# Tuning the density of WSi2 (P6_222) by adjusting the strain along [0001] under uniaxial stress

Our target is a density of 9.703 g/cm³ for WSi2 (P6_222), within 0.008 g/cm³, and the setting to vary is the strain along [0001] under uniaxial stress. Each run is a PET-OMat-S calculation in UPET. The calculations can only be run at a fixed set of settings, however: -1, 0, +1 and +2 %.

Starting at -1 %, we obtain 9.792 g/cm³. At this point the value is too high. It is well established that stretching a crystal usually lowers its density, so 0 % is the sensible next step. It gives 9.754 g/cm³. A straight line through the last two runs reaches the target at about +1.3 %. The nearest available setting is +1 %, which gives 9.720 g/cm³. The direction was right but the step too short, so the next run goes further, to +2 %, and yields 9.682 g/cm³. The target of 9.703 g/cm³ falls in the gap between two neighbouring settings, +1 % and +2 %, and neither result is within the tolerance. The search therefore stops with +1 % as the closest, at 9.720 g/cm³. Drawing a straight line between the two results suggests the target would be met at about +1.4 %.